Objective: find the pressure at which the mean nearest-neighbour distance of Al3Ga3AsP5 (P1) reaches 2.3846 Å, within 0.0010 Å. Method: GFN1-xTB calculations in tblite. Runs are available only at the following settings: 0, 0.5, 1, 1.5 and 2 GPa.

Run 1 at 0 GPa: 2.4027 Å. Pressure usually brings the atoms closer together. With the value too high, this points to 1 GPa as the next setting. Result: 2.3905 Å. The last two runs, joined by a straight line, give an estimate of about 1.48 GPa. The next run is at 1.5 GPa, the nearest setting available, and gives 2.3852 Å. The result meets the target of 2.3846 Å within tolerance. The search ends after three runs.